Goal: find the biaxial strain in the (11-20) plane at which the volume per atom of SiC (wurtzite) reaches 10.099 Å³, within 0.030 Å³. Calculations with PBEsol in VASP. Only -1.6, -0.8, 0, +0.8 and +1.6 % are open for calculation.

The starting run, at 0 %, yields 10.357 Å³.

As stretching a crystal usually gives it more volume, a value that is too high calls for a step toward −1.6 %. That run gives 10.088 Å³.

The target is met within tolerance after two runs. No further runs.

Interpolated setting for exactly 10.099 Å³: about −1.535 %.